## Which of the crystals of space group P2/m has the bulk modulus we want

Here's the question. We have 10 crystals of space group P2/m. Which one has a bulk modulus of 167.0 GPa, within 9.0 GPa? We calculate the bulk modulus with PET-OMat-S in UPET, one candidate at a time. Each candidate has a known volume per atom from earlier calculations. They are listed below.

\begin{tabular}{lr}
\hline
candidate & volume per atom (Å³) \\
\hline
Al3CuAg & 16.5 \\
HfNb2MoN4 & 11.1 \\
VCrW2N4 & 9.4 \\
CoPt2RuSi8 & 15.1 \\
TaW7 & 16.4 \\
CoNi2Pt & 12.2 \\
HfW2N3 & 10.7 \\
ZrHf2WN4 & 11.4 \\
CuAu3Sn4 & 22.8 \\
NiAgSe2S2 & 19.3 \\
\hline
\end{tabular}

We look at earlier results for crystals of space group P2/m. Those with a larger volume per atom mostly show a lower bulk modulus. So we choose with that in mind.

First candidate: VCrW2N4. Result: 332.9 GPa. Too high. So next we want a larger volume per atom. That's Al3CuAg, at 16.5 Å³. It gives 83.8 GPa. From the last two points, a straight line gives a volume per atom of roughly 14.1 Å³. CoPt2RuSi8 is closest among the rest, at 15.1 Å³. We get 149.4 GPa. The value is too low, so we move to a smaller volume per atom. We take CoNi2Pt (12.2 Å³) and get 179.4 GPa. That was four runs in total. Put the results next to the search rule and we get a window for the volume per atom, from 12.2 Å³ to 15.1 Å³. None of the untried crystals fits in that window. The nearest value we saw was for CoNi2Pt: 179.4 GPa.